# Selecting from crystals of space group Pm-3m by volume per atom

Among 10 crystals of space group Pm-3m, we look for a volume per atom of 29.43 Å³, allowing 0.60 Å³. Candidates are calculated one after another with PBE+SOC in the unnamed code. The mean atomic mass is already known for each candidate and is listed below.

| candidate | mean atomic mass (u) |
|---|---|
| Te | 127.6 |
| Bi | 209.0 |
| Eu | 152.0 |
| Sn | 118.7 |
| In | 114.8 |
| Ga | 69.7 |
| Cd3HgO4 | 75.2 |
| Ag | 107.9 |
| Cd | 112.4 |
| Sb | 121.8 |

Among crystals of space group Pm-3m, a higher mean atomic mass has mostly gone with a larger volume per atom in earlier results. We use this to pick candidates.

Te comes first, and its volume per atom is 33.01 Å³.

The value is above the target. The next candidate should have a lower mean atomic mass. Cd has 112.4 u, and it gives 26.83 Å³.

By a linear estimate the target lies at a mean atomic mass of about 118.8 u. Sn (118.7 u) is the nearest candidate left and gives 29.47 Å³.

With this result the crystal meets the target of 29.43 Å³, and we stop after three runs.